Our task is to find the biaxial strain in the (0001) plane that brings the mean nearest-neighbour distance of GaAlN2 (P3m1) to 1.9129 Å, within 0.0008 Å. Each trial is a calculation with PBEsol, run in Quantum ESPRESSO. Not every setting can be computed. The runs are limited to -1, -0.5, 0, +0.5 and +1 %.

The first run, at -1 %, gives 1.9017 Å.
Here the result is too low. Since stretching a crystal usually moves its atoms apart, we can tell where to look rather than guess. The next run uses -0.5 %, and it yields 1.9057 Å.
A linear estimate from the last two runs puts the target at about +0.40 %. The closest setting we can use is +0.5 %, and it gives 1.9133 Å.
This is within the tolerance of the target, so the search ends after three runs.